**Search for a target maximum atomic spin moment among crystals that contain niobium**

Which of 14 crystals that contain niobium has a maximum atomic spin moment of 3.349 μB, within 0.100 μB? The maximum atomic spin moment is calculated for one candidate at a time with PBE in VASP. For each candidate, the density of states near the Fermi level from earlier calculations is as follows.

<table>
<tr><th>candidate</th><th>structure</th><th>DOS within 0.2 eV of the Fermi level (states/eV per atom)</th></tr>
<tr><td>Ti2Nb2Co5Ni</td><td>P4/mmm</td><td>1.1</td></tr>
<tr><td>Nb4VN5</td><td>C2/m</td><td>0.5</td></tr>
<tr><td>Li2NbOsO6</td><td>R3</td><td>0.4</td></tr>
<tr><td>TiNbAl4</td><td>F222</td><td>1.0</td></tr>
<tr><td>TiNbCo4</td><td>F-43m</td><td>1.5</td></tr>
<tr><td>Nb4CrN5</td><td>P-6m2</td><td>0.3</td></tr>
<tr><td>NbVTe5</td><td>Amm2</td><td>0.5</td></tr>
<tr><td>NaNbCrS4</td><td>P2/m</td><td>0.3</td></tr>
<tr><td>Nb2FeRu</td><td>P4/mmm</td><td>0.8</td></tr>
<tr><td>Ca2NbMnO6</td><td>P4/mmm</td><td>0.2</td></tr>
<tr><td>NbCrO4</td><td>Cmmm</td><td>0.2</td></tr>
<tr><td>TiNbCoRu</td><td>P4mm</td><td>0.7</td></tr>
<tr><td>NbVMn</td><td>Imma</td><td>1.0</td></tr>
<tr><td>Nb2FeCoS2</td><td>Pm</td><td>0.9</td></tr>
</table>

For crystals that contain niobium, earlier results indicate that the maximum atomic spin moment mostly falls as the density of states near the Fermi level rises: a higher density of states near the Fermi level usually means a smaller maximum atomic spin moment. This informs the selection.

The first calculation, of TiNbAl4, yields 0.321 μB. Too low, so the search turns to a lower density of states near the Fermi level, choosing Ca2NbMnO6 (0.2 states/eV per atom), which gives 3.297 μB. This crystal meets the criterion, and the search concludes after two runs.